The question taken up next concerns Si (diamond): which biaxial strain in the (001) plane gives it a density of 2.246 g/cm³, to within 0.004 g/cm³? It is settled by calculations with PBE in GPAW. Calculations are available at -1, 0, +1 and +2 % and at no other settings.

The search opens with a run at 0 %, which gives 2.273 g/cm³.

The value so far is too high. Since stretching a crystal usually lowers its density, the next setting is +2 %, which gives 2.218 g/cm³.

A straight line through the last two runs reaches the target at about +1.0 %. The nearest available setting is +1 %, which gives 2.245 g/cm³.

Since this falls within the tolerance, the search is complete.